For Pb (fcc), the question is which share of Pb replaced by Al gives a lattice parameter a of 4.854 Å, to within 0.050 Å. It is answered with rSCAN calculations in VASP 6.6.1. The available settings are limited to 0, 25, 75 and 100 %.

At 75 %, the first result is 4.382 Å. This is too low, and one run does not show which way to move, so a second run is made at 0 %. It gives 4.990 Å. From the last two runs, a linear estimate places the target at roughly 17 %. The run at 25 %, the nearest setting, yields 4.849 Å. This is within the tolerance, so the search ends.